The task is to find the strain along [11-20] under uniaxial stress at which the band gap of ZnCdTe2 (P3m1) reaches 1.076 eV, within 0.007 eV. This is answered by calculations with r2SCAN in GPAW 26.7.0. Before these calculations, the structures were relaxed with PBE. A run may be performed at each of the settings -3, -2, -1 and 0 %, but at no other setting.

The initial calculation at −3 % yields 1.024 eV. The first run, at the extreme setting, gave a value that was too low, which leaves only one direction open. The run at −1 % comes next and yields 1.097 eV. A straight line through the last two runs reaches the target at about −1.6 %. The nearest available setting is −2 %, which gives 1.063 eV. The search ends without a setting that reaches 1.076 eV within the tolerance. Between the neighbouring settings −2 % and −1 % the target is crossed, but neither result is close enough. Of the two, −2 % comes closest with 1.063 eV. Interpolating linearly gives about −1.6 %.